### Screening crystals of space group C2/m that contain oxygen by bulk modulus

Which of 12 crystals of space group C2/m that contain oxygen has a bulk modulus of 55 GPa, within 5 GPa? The bulk modulus was calculated with SevenNet-0 in SevenNet, one candidate at a time.

For reference, here is the formation energy of every candidate, taken from previous calculations.

| candidate | formation energy (eV/atom) |
|---|---|
| NaBiO3 | −1.18 |
| La2AlGaO6 | −3.02 |
| Sr2ZrPbO6 | −2.50 |
| Al4GeO8 | −2.74 |
| ScGaO3 | −2.75 |
| Pb6Se5O | −0.58 |
| ScInO3 | −2.53 |
| NaSc2AgO4 | −2.55 |
| LiInO | −1.13 |
| Bi4PBrO4 | −0.93 |
| TiO2 | −3.10 |
| Ca2LaRuO6 | −2.39 |

Within crystals of space group C2/m that contain oxygen, the formation energy and the bulk modulus have mostly moved in opposite directions in earlier results: a higher formation energy, a lower bulk modulus. That helps decide where to look. Starting with Ca2LaRuO6, the calculated bulk modulus is 119 GPa. Since the value is too high, the next candidate should have a higher formation energy. That is NaBiO3, at −1.18 eV/atom, and it yields 52 GPa. This crystal meets the target of 55 GPa and is the one we wanted. The search took two runs.